I wanted to know at which pressure the Poisson's ratio of NbC (rock salt) would come to 0.2310, within 0.0004. This was worked out with PBEsol calculations in Quantum ESPRESSO 7.5. Runs were possible only at the settings 0, 2.5, 5 and 7.5 GPa, so the calculations were limited to these values.

At 0 GPa, the first calculation gave 0.2282.

The value from the first run was too low, and that run had been made at one end of the range of settings. This left only settings on one side, and of these 2.5 GPa was run next, giving 0.2311.

With 0.2311 at 2.5 GPa, the target was met after two runs.